The task is to find which of 10 crystals with the cubic Laves structure has an elastic constant C44 of 82.9 GPa, within 3.0 GPa. We shall calculate the elastic constant C44 with PBEsol in the unnamed code, taking one candidate after another.

Before we begin, it helps to look at the mean nearest-neighbour distance of each candidate, known from earlier calculations.

| candidate | mean nearest-neighbour distance (Å) |
|---|---|
| ZrFe2 | 2.588 |
| BaAl2 | 3.138 |
| NbZn2 | 2.627 |
| MgAg2 | 2.869 |
| ThIr2 | 2.848 |
| ThOs2 | 2.856 |
| ThMg2 | 3.163 |
| ThRu2 | 2.830 |
| ScFe2 | 2.558 |
| TaV2 | 2.636 |

We can use earlier results for crystals with the cubic Laves structure here: those with a larger mean nearest-neighbour distance mostly have a lower elastic constant C44, so this guides the choice.

The first candidate is TaV2. Its elastic constant C44 comes out as 35.1 GPa. Too low. Following the rule of thumb, we move to a smaller mean nearest-neighbour distance and try ScFe2 (2.558 Å), which gives 84.3 GPa. This is within the tolerance, so this crystal is the one we were looking for.